A target band gap among crystals of space group I-4

The search covers 11 crystals of space group I-4. The target is a band gap of 0.67 eV with a tolerance of 0.10 eV, and each candidate is calculated singly with revPBE in GPAW. Before these calculations, all structures had been relaxed with PBEsol. The mean atomic mass of each candidate needs no new calculation. It is given in the table below.

| candidate | mean atomic mass (u) |
|---|---|
| AlInCu2Te4 | 97 |
| InCdSbS4 | 68 |
| LaScNb2O8 | 41 |
| Si5GeN8 | 23 |
| Li3AgH8N4 | 12 |
| LaScTaNbO8 | 49 |
| GaCdSbS4 | 62 |
| ScCdSbS4 | 58 |
| Si5CN8 | 19 |
| In2CdSe4 | 94 |
| ZrHf2TiO8 | 52 |

Earlier work on crystals of space group I-4 links the mean atomic mass to the band gap inversely. Where the mean atomic mass is higher, the band gap mostly falls. This guides the selection. The calculation begins with ZrHf2TiO8 and yields 3.37 eV. Since the result is too high, a candidate with a higher mean atomic mass is chosen. AlInCu2Te4 has a mean atomic mass of 97 u and gives 0.68 eV. This crystal meets the target of 0.67 eV within the tolerance. Two runs were needed in total.